**Setting the band gap of AlIn2Cu3O6 (P-3m1) by adjusting the biaxial strain in the (10-10) plane**

We look for the biaxial strain in the (10-10) plane that brings the band gap of AlIn2Cu3O6 (P-3m1) to 0.51 eV, allowing a deviation of 0.01 eV. Each run uses PBEsol in VASP. Calculations can only be carried out at the following settings: -1, -0.5, 0, +0.5 and +1 %.

The search begins with a run at -1 %, which gives 0.59 eV. Next comes -0.5 %, which gives 0.55 eV. It is chosen because the first run, made at the extreme setting, gave a value that was too high, so only settings on the opposite side are left to try. A straight line through the last two runs reaches the target at about 0.00 %. The nearest available setting is 0 %, which gives 0.51 eV. Since this value lies within the tolerance, no further run is needed.

Here are all the runs in the sequence in which they were done.

| strain (%) | band gap (eV) |
|---|---|
| -1 | 0.59 |
| -0.5 | 0.55 |
| 0 | 0.51 |